The aim is to find which of 8 crystals of space group P-43m that contain arsenic has a band gap of 1.944 eV, within 0.030 eV. The band gap is calculated for one candidate at a time with PBE0@PBE in GPAW. Structural relaxation preceded these calculations and was performed with PBE.

The table below lists each candidate together with its mean atomic mass, which is already known.

| candidate | mean atomic mass (u) |
|---|---|
| Al4Sb3As | 68.52 |
| Al4AsP3 | 34.47 |
| Ga3BAs4 | 64.96 |
| In4AsP3 | 78.39 |
| Al4As3P | 45.46 |
| Ga4AsP3 | 55.84 |
| Al4SbAs3 | 56.81 |
| GaB3As4 | 50.23 |

In selecting candidates, use was made of the observation that crystals of space group P-43m that contain arsenic with a higher mean atomic mass mostly have a smaller band gap, according to earlier results.

Starting with Al4AsP3, the calculated value is 2.606 eV. The result lies above the target, so Ga4AsP3, whose mean atomic mass is higher at 55.84 u, is calculated next. It yields 2.579 eV. This result is too high, so a crystal with a higher mean atomic mass is taken next: Al4Sb3As, with 68.52 u. It gives 1.956 eV. As the result lies within the tolerance, the search ended with this crystal.